The task is to find the biaxial strain in the (0001) plane at which the volume per atom of InAg (P3m1) reaches 20.73 Å³, within 0.03 Å³. PBEsol calculations in VASP 6.6.1 provide the answer. The setup permits calculations at 0, +0.8, +1.6 and +2.4 % and at no other settings.

We start at 0 % and obtain 20.22 Å³. The current result is too low, and stretching a crystal usually gives it more volume. The search therefore tries +0.8 % next and obtains 20.38 Å³. From the last two runs, a linear estimate gives about +2.55 %. The closest setting is +2.4 %, and it gives 20.72 Å³. The result lies within the tolerance, which ends the search after three runs.